The task is to find, among 13 crystals of three elements, a crystal whose Debye temperature is 626.96 K, within 20.00 K. Each candidate is calculated in turn with PET-OMat-S as implemented in UPET.

The mean nearest-neighbour distance of each candidate is known from earlier calculations and is listed in the following table.

```
candidate         structure  mean nearest-neighbour distance (Å)
TiAl5Rh              P4/mmm                                 2.59
TiBeCo2             Heusler                                 2.42
Hf3TiN4               Pm-3m                                 2.24
VGeN2                  R-3m                                 2.13
Ga3SbP2               I-4m2                                 2.46
SrRuO3     cubic perovskite                                 2.15
CrNiGe             P6_3/mmc                                 2.46
LaPd2As2             P4/mmm                                 2.73
Mg2VO3                 Immm                                 2.13
Ti2Al5Pt                 P2                                 2.75
YZn4Al8              I4/mmm                                 2.69
LaNi2Cu3               Cmmm                                 2.55
Pt8SeS7                  P1                                 2.34
```

Earlier results for crystals of three elements show a tendency for the Debye temperature to be lower when the mean nearest-neighbour distance is larger. This is used to guide the selection.

We start with LaNi2Cu3, which gives 323.67 K. The result lies below the target. Moving to a smaller mean nearest-neighbour distance, we calculate SrRuO3 (mean nearest-neighbour distance 2.15 Å) and find 446.34 K. With the result below the target, we continue with VGeN2, whose mean nearest-neighbour distance is smaller at 2.13 Å. It gives 627.10 K. No further crystals need to be examined, since this one meets the target within the tolerance.